We sought the strain along [001] under uniaxial stress at which the band gap of BN (zinc blende) reached 4.131 eV to within 0.020 eV, using PBEsol calculations in ABINIT 10.8.3. The search was limited to the settings for which runs were possible, namely 0, +1.2, +2.4 and +3.6 %.

Starting at +3.6 %, we obtained 3.886 eV. Because the first run, at an extreme setting, already gave a value that was too low, the search could only move in one direction. +2.4 % came next and gave 4.012 eV. A straight line through the last two runs reached the target at about +1.3 %. The nearest available setting was +1.2 %, which gave 4.143 eV. It was within the tolerance, so the search stopped there.

The runs described above are summarised below in chronological order.

```
strain (%)	band gap (eV)
3.6	3.886
2.4	4.012
1.2	4.143
```